For BaClF (P4/nmm), the pressure is varied until the lattice parameter a is 4.318 Å within 0.002 Å. All runs use PBEsol+D3 in SIESTA 5.4.2. Calculations can be run at 0, 0.5, 1 and 2 GPa only.

At 0 GPa the result is 4.323 Å. So far the result is too high, and because pressure usually shortens the lattice parameters, the search moves to 0.5 GPa: 4.311 Å. No setting meets the tolerance. The target of 4.318 Å lies between the results for the neighbouring settings 0 GPa and 0.5 GPa, but neither is close enough. The closer is 0 GPa, with 4.323 Å. A straight line between the two reaches the target at about 0.21 GPa.